**Finding the thickness of a film with (010) faces that gives TaW2Mo (Cmm2) the density of states near the Fermi level we want**

So, for TaW2Mo (Cmm2): which thickness of a film with (010) faces brings its density of states near the Fermi level to 0.708 states/eV per atom, to within 0.010 states/eV per atom? We'll work it out with PBEsol, using GPAW. Keep in mind that the choices are 4.5, 6.8, 9 and 11.3 Å. We can't do a run at any other setting.

We start at 11.3 Å and get 0.675 states/eV per atom. Too low on the first try, and that was at the end of the range, so there is nothing further in that direction. We go to 6.8 Å, which comes out at 0.950 states/eV per atom. Somewhere between 6.8 Å and 11.3 Å is where we want to be. At 9 Å, which lies in that range, we get 0.702 states/eV per atom. This result meets the target within the tolerance, and with three runs made, we're finished.